The aim here is to find, among 11 crystals of four elements, one with a band gap of 2.372 eV to within 0.100 eV. Each candidate gets its own PBEsol calculation in Quantum ESPRESSO, one after the other. For the geometry, we relied on structures relaxed earlier with PBE. The table gives the known mean atomic mass of each candidate.

| candidate | structure | mean atomic mass (u) |
|---|---|---|
| Ca2Mg4Bi3Sb | Cm | 92.6 |
| LiNbGeO5 | Pnma | 31.6 |
| ZrHfGe2Se8 | P2 | 87.2 |
| MgSi2SnO7 | C2 | 28.3 |
| GaIn2Sb2P | Imm2 | 95.6 |
| NbV2WO8 | Pmmm | 42.2 |
| ZrHf2TiO8 | Cm | 52.0 |
| Si2Ge2SnC | P3m1 | 55.4 |
| BaNb2PbO6 | P4/mmm | 62.6 |
| Al6SbAs4P | Cm | 51.2 |
| KNaNb2O6 | R3m | 34.4 |

We lean on earlier results for crystals of four elements, in which a higher mean atomic mass mostly goes together with a smaller band gap.

Our first calculation, for MgSi2SnO7, gives 3.236 eV.

The value is too high, so we went for NbV2WO8, which has a higher mean atomic mass of 42.2 u. It gives 0.000 eV.

Going by a linear estimate from the last two results, the target lies at a mean atomic mass of about 32.0 u. The best match left is LiNbGeO5 at 31.6 u, giving 3.510 eV.

From the last two points, a straight line suggests a mean atomic mass of about 35.0 u. We picked KNaNb2O6, the closest remaining candidate at 34.4 u, and got 2.381 eV.

So this is the crystal we were looking for, and the search ends after four runs.